# Finding the thickness of a film with (010) faces that gives Bi2O3 (P2_1/c) a target ionisation energy

At which thickness of a film with (010) faces does the ionisation energy of Bi2O3 (P2_1/c) reach 5.076 eV, within 0.002 eV? Calculations with PBEsol in Quantum ESPRESSO answer this. Calculations are available only at the following settings: 4, 8.1, 12.1 and 16.2 Å.

The search begins at 4 Å, with a result of 5.333 eV. Starting at an extreme setting gave a value above the target. The remaining candidates therefore all lie on one side, and 8.1 Å is tried next. The result is 5.105 eV. The direction was right, the step too small. A run at 16.2 Å, further on, gives 5.071 eV. With the target between the values at 8.1 Å and 16.2 Å, the setting 12.1 Å is tried. It yields 5.076 eV. That falls within the tolerance, which ends the search. It took four runs in total.